Calculations with PBEsol in Quantum ESPRESSO were used to locate the strain along [100] under uniaxial stress at which the transverse strain of TiNbSi3Ge (C2) came to 0.09 %, within 0.02 %. Only the settings -1, -0.5, +0.5 and +1 % were available for the calculations.

At +1 %, the initial run resulted in −0.15 %.

The value obtained so far was too low. Since a crystal that is stretched in one direction usually shrinks across it, the search moved to −0.5 %, which gave 0.08 %.

This value fell within the tolerance, so the search was concluded after two runs.